The biaxial strain in the (10-10) plane required for a given volume per atom of HfSiC2 (P6_3mc)

This entry determines the biaxial strain in the (10-10) plane at which HfSiC2 (P6_3mc) attains a volume per atom of 13.45 Å³, within a tolerance of 0.01 Å³. The calculations use PBE+SOC and were run in the unnamed code. It should be understood that results can be obtained solely at 0, +0.5, +1 and +1.5 %.

At 0 %, the starting point, the result is 13.28 Å³. The value obtained so far is too low. Since stretching a crystal usually gives it more volume, the next run is made at +0.5 %, which gives 13.37 Å³.

Drawing a straight line through the two most recent results, one expects the target at roughly +0.94 %. At +1 %, the nearest setting to this, the value is 13.45 Å³. The result is thus close enough to the target, and the search is complete after three runs.